Goal: a mean nearest-neighbour distance of 2.525 Å for GaIn3Se2S2 (P3m1), within 0.002 Å, by adjusting the biaxial strain in the (0001) plane. Calculations: PBE+D3(BJ), VASP. The only settings available for runs are -4.5, -3, -1.5 and 0 %.

The first run, at −4.5 %, gives 2.513 Å. The result so far is too low. Since stretching a crystal usually moves its atoms apart, I moved to −3 %, which gives 2.526 Å. The target of 2.525 Å is met within the tolerance, and the search stops. If I interpolate between runs, the setting for exactly 2.525 Å is about −3.12 %.